Goal: among 13 crystals of space group Pm, a crystal with a band gap of 2.50 eV (within 0.10 eV). Each candidate was run singly with TPSS in VASP. Structures used here came from an earlier relaxation with PBEsol. Listed below is the mean atomic mass of each candidate, known in advance.

```
candidate     mean atomic mass (u)
HfNi2PtSi4                      75
YSc6Ga3N10                      35
Si5Ge4Pb3C4                     69
Ge4Bi3SbSe10                   102
Co6NiRh                         64
Si4GeSnN8                       30
TaNbSb2O10                      48
Si2GeSnO8                       31
Fe7Ni3Pt4                       96
Co6NiRu                         64
Al4GaIn5P10                     53
Si7Ge                           34
Si3Ge3Sb8                       91
```

Among crystals of space group Pm, a higher mean atomic mass had mostly gone with a smaller band gap in earlier results. The search was steered by this.

A first calculation on Si5Ge4Pb3C4 gave a band gap of 0.00 eV. To bring the value up toward the target, a lower mean atomic mass was tried: Si4GeSnN8, at 30 u, which gave 2.84 eV. From a straight line through the last two points, the target lay at a mean atomic mass of about 35 u. YSc6Ga3N10, at 35 u, was the closest match left, and it gave 0.88 eV. A straight line through the last two results put the target at a mean atomic mass of about 31 u. Of those left, Si2GeSnO8 came nearest (31 u) and gave 2.50 eV. That matched the target of 2.50 eV within the tolerance, and the search among crystals stopped here.